In this protocol the biaxial strain in the (11-20) plane is varied until the volume per atom of BaSb2O6 (P-31m), calculated with PBEsol in CP2K, matches 16.385 Å³ within 0.040 Å³. Only the settings -3.6, -2.4, -1.2 and 0 % are admissible in the runs, which means that the search proceeds over these values alone.

Starting at -2.4 %, we obtain 16.152 Å³. As the current result is too low and stretching a crystal usually gives it more volume, the search continues on the side this indicates, with -1.2 %. That run gives 16.398 Å³. This lies within the tolerance around the target of 16.385 Å³, so the search ends here after two runs.